### Locating the biaxial strain in the (010) plane at which ZnCd2Te3 (Cmc2_1) reaches the wanted minimum direct gap

We look for the biaxial strain in the (010) plane that gives ZnCd2Te3 (Cmc2_1) a minimum direct gap of 0.77 eV, to within 0.01 eV, using PBEsol in GPAW 26.7.0. We can run the calculations only at -1, 0, +1 and +2 %.

The run at 0 % gives 0.79 eV. That is too high, and one run does not show which way to go. A second run at -1 % gives 0.80 eV.

Drawing a straight line through the last two points puts the target near +2.0 %. At +2 %, the nearest option, we obtain 0.64 eV. We narrow in between 0 % and +2 % with a run at +1 %, which yields 0.74 eV. The target of 0.77 eV lies between the results for 0 % and +1 %, which are neighbouring settings, but neither result falls within the tolerance. The closest is 0 %, with 0.79 eV. A straight line between the two results reaches the target at about +0.4 %. The search ends without a match.